Our target is a Grüneisen parameter of 0.664 for AlN (wurtzite), within 0.010, and the setting to vary is the share of N replaced by As. Each run is a PET-OMAD-S calculation in UPET 0.3.1. The calculations can only be run at a fixed set of settings, however: 0, 16.7, 66.7, 83.3 and 100 %.

The first run, at 83.3 %, gives 0.630.

So far the value is too low, and with a single run there is no telling which direction helps. At 66.7 %, the second run gives 0.663. The result is within the tolerance, so the search finishes after two runs.